### Searching crystals of space group I4mm for a target net spin moment per atom

Which of 13 crystals of space group I4mm has a net spin moment per atom of 1.60 μB, within 0.06 μB? We calculate the net spin moment per atom for one candidate at a time with PBEsol in Quantum ESPRESSO.

Known values of the density of states near the Fermi level from earlier calculations are given for all candidates in the table below.

| candidate | DOS within 0.2 eV of the Fermi level (states/eV per atom) |
|---|---|
| KFe2BiAs | 0.483 |
| BaHfCoO4 | 0.366 |
| ZrCr2CN2 | 0.514 |
| ScInNiO4 | 0.283 |
| AlCoNi | 1.353 |
| HfTiCrN3 | 0.362 |
| Fe4Ni3 | 0.788 |
| SrMnOsO4 | 0.389 |
| ZrHfCrN3 | 0.342 |
| TiNbCu3 | 0.605 |
| Mn2Fe2Ni | 1.509 |
| Fe2Co2Ni | 1.250 |
| Hf2Ti2CrN5 | 0.373 |

Earlier results for crystals of space group I4mm show that those with a higher density of states near the Fermi level mostly have a larger net spin moment per atom. This guides the choice of the next candidate.

For ScInNiO4, the first candidate, the calculation gives 0.06 μB.

The value is too low. AlCoNi, with a higher density of states near the Fermi level of 1.353 states/eV per atom, comes next and gives 0.29 μB.

The result falls short of the target. We pick a crystal with a higher density of states near the Fermi level, Mn2Fe2Ni at 1.509 states/eV per atom, and obtain 1.59 μB.

The result matches the target of 1.60 μB, so this is the crystal sought. The search ends after three runs.